The task was to find the pressure at which the Fermi velocity of Mn2AsBr (P3m1) reached 1.74 ×10⁵ m/s, within 0.05 ×10⁵ m/s. This was answered with calculations using r2SCAN+rVV10 in VASP 6.6.1. The calculations started from crystal structures that had been relaxed with rVV10. The available settings were 0, 1, 2, 3 and 4 GPa, and no runs were made at other values.

The first run, at 0 GPa, gave 1.52 ×10⁵ m/s.

The opening run sat at one end of the range of settings, and its result was too low. That left settings on one side only, and the run at 1 GPa that followed gave 1.77 ×10⁵ m/s.

That result was close enough to 1.74 ×10⁵ m/s, so the search stopped after two runs.